Setting the in-plane stress of NiCu3 (Cmmm) by biaxial strain in the (100) plane

The aim is to find the biaxial strain in the (100) plane at which NiCu3 (Cmmm) has an in-plane stress of -3.4 GPa to within 0.6 GPa, using PBE in GPAW. Only -2.4, -1.2, +1.2 and +2.4 % can be used as settings for the runs.

We started at -2.4 %, which gives -6.5 GPa.

So far the result is too low, and more stretching needs more tensile stress. That points to +1.2 %, which gives 3.0 GPa.

Linearly, the target should lie near -1.2 %. The closest setting available is -1.2 %, and it gives -3.2 GPa.

That meets the tolerance, and the search finishes after three runs.